Calculations with PBEsol in VASP were used to find at which pressure the mean nearest-neighbour distance of HfNiSi2 (Pmm2) came to 2.374 Å, within 0.003 Å. Only 0, 5, 10 and 20 GPa were available as settings for the runs.

The starting point was 10 GPa, where the value came out as 2.400 Å. The last value was too high. The next setting, 20 GPa, was taken from the side indicated by the fact that pressure usually brings the atoms closer together, and the run gave 2.375 Å. Since this lay within the tolerance, the search was complete.